## Which of the crystals of space group P-4m2 has the wanted maximum zone-centre phonon frequency without LO shift?

This section looks for a crystal among 10 crystals of space group P-4m2 whose maximum zone-centre phonon frequency without LO shift is 224.20 cm⁻¹, give or take 10.00 cm⁻¹. Candidates are calculated one by one with PBE in Quantum ESPRESSO 7.5.

The bulk modulus of every candidate is already known from earlier calculations. The table below collects these values.

<table>
<tr><th>candidate</th><th>bulk modulus (GPa)</th></tr>
<tr><td>GaInP2</td><td>68</td></tr>
<tr><td>AlInP2</td><td>72</td></tr>
<tr><td>Na2InAgP2</td><td>42</td></tr>
<tr><td>Ga2SbP</td><td>56</td></tr>
<tr><td>Cd2TeSe</td><td>40</td></tr>
<tr><td>Ga2PN</td><td>110</td></tr>
<tr><td>LiInTe2</td><td>25</td></tr>
<tr><td>GaInN2</td><td>146</td></tr>
<tr><td>RbMgScN2</td><td>46</td></tr>
<tr><td>GaInAs2</td><td>54</td></tr>
</table>

The choice is guided by earlier results for crystals of space group P-4m2: those whose bulk modulus is higher mostly have a maximum zone-centre phonon frequency without LO shift that is higher.

We begin with GaInP2, whose maximum zone-centre phonon frequency without LO shift comes out as 326.10 cm⁻¹. Since the result is above the target, the next candidate should have a lower bulk modulus. We pick Cd2TeSe (40 GPa), which gives 154.11 cm⁻¹. The last two results, joined by a straight line, suggest a bulk modulus of about 51 GPa. The closest remaining match is GaInAs2, with 54 GPa, giving 224.53 cm⁻¹. That does it. The calculation for GaInAs2 gives 224.53 cm⁻¹, which meets the target after three runs.